Selecting one of the films with (100) faces by its ionisation energy

To find which of 8 films with (100) faces has an ionisation energy of 4.6 eV within 0.1 eV, candidates are calculated one at a time with PBE+D3(BJ) in GPAW. All structures used here had previously been relaxed with PBE.

The candidates and their band gap, as found in earlier calculations, are as follows.

```
candidate       crystal structure    film  band gap (eV)
SnSiO4(100)               P-42_1m   9.1 Å            1.9
Al2O3(100)                   C2/m   5.8 Å            4.2
NaBiS2(100)                  Fdd2  10.2 Å            1.0
MgZn2SeS2(100)              I-4m2   4.0 Å            2.9
In3Sb2P(100)                I-4m2   4.5 Å            0.8
AlGaO3(100)                  C2/m  17.7 Å            3.0
MgH2(100)                  rutile  13.5 Å            3.3
Ga2AsP(100)                Pmn2_1   7.9 Å            1.6
```

The choice is guided by a trend seen in earlier results for films with (100) faces: those with a larger band gap mostly show a higher ionisation energy. The search starts with AlGaO3(100), whose ionisation energy comes out as 6.8 eV. Too high, so In3Sb2P(100) is tried next, with a smaller band gap of 0.8 eV. Its result is 4.6 eV. This is the crystal the search was looking for, found after two runs.